To find which of 9 crystals that contain calcium reached a volume per atom of 19.8 Å³, within 0.3 Å³, candidates were calculated singly with r2SCAN+D3(BJ) in the unnamed plane-wave code.

The known mean atomic mass of the candidates is shown in the following table.

| candidate | structure | mean atomic mass (u) |
|---|---|---|
| CaClF | P4/nmm | 31.5 |
| Ca2SiGeN4 | I-4 | 29.6 |
| Ca3Ag3SbP2 | P-62m | 69.7 |
| Ca3Ag3AsP2 | P-62m | 64.5 |
| SrCaTi2O6 | I-42m | 31.9 |
| SrCaO4 | I422 | 31.9 |
| CaBiAsO6 | P312 | 46.7 |
| Ca3Ag3Bi2P | P-6 | 99.2 |
| Ca2TaInO6 | P4/mmm | 47.2 |

Previous calculations on crystals that contain calcium had shown a tendency for the volume per atom to be larger when the mean atomic mass was higher. That tendency guided which candidate came next.

The first candidate was Ca2TaInO6, with a volume per atom of 13.2 Å³. Too low, and the search moved to a higher mean atomic mass, choosing Ca3Ag3SbP2 (69.7 u), which gave 21.1 Å³. A straight line through the last two results put the target at a mean atomic mass of about 66.0 u. Of the remaining candidates, Ca3Ag3AsP2 came nearest, with 64.5 u, and it gave 19.9 Å³. With that result, the search had found its crystal after three runs.